Candidates: 9 films with (100) faces that contain nitrogen. Wanted: an ionisation energy of 5.61 eV, allowing 0.10 eV. Each is calculated in turn with PBE in CP2K. Structures were relaxed beforehand with PBEsol. Earlier calculations already give the band gap of every candidate. Listed below.

| candidate | crystal structure | film | band gap (eV) |
|---|---|---|---|
| AlBN2(100) | Pmn2_1 | 4.2 Å | 2.26 |
| Sc5AlN6(100) | C2/m | 6.6 Å | 0.43 |
| ScInN2(100) | C2/m | 6.9 Å | 1.37 |
| Y2Si3N4O3(100) | P-42_1m | 7.6 Å | 1.38 |
| Y2Sc3N5(100) | – | 10 Å, Y at the surface | 0.28 |
| TaNO(100) | C2/m | 12.4 Å | 2.32 |
| GaAl3N4(100) | Pmn2_1 | 6.3 Å | 2.55 |
| ZnSiN2(100) | Pna2_1 | 5.2 Å | 2.46 |
| Sc3Al2N5(100) | C2/m | 13.2 Å | 0.93 |

For films with (100) faces that contain nitrogen, a larger band gap has mostly gone with a higher ionisation energy in earlier results. This guides the choice here. The first crystal calculated is Y2Si3N4O3(100), giving 4.42 eV. Too low, so next a crystal with a larger band gap: AlBN2(100) (band gap 2.26 eV), which gives 5.28 eV. Since the last result is too low, tried ZnSiN2(100) (a larger band gap, 2.46 eV) and got 5.65 eV. Match found: this is the crystal that was looked for. Search closed.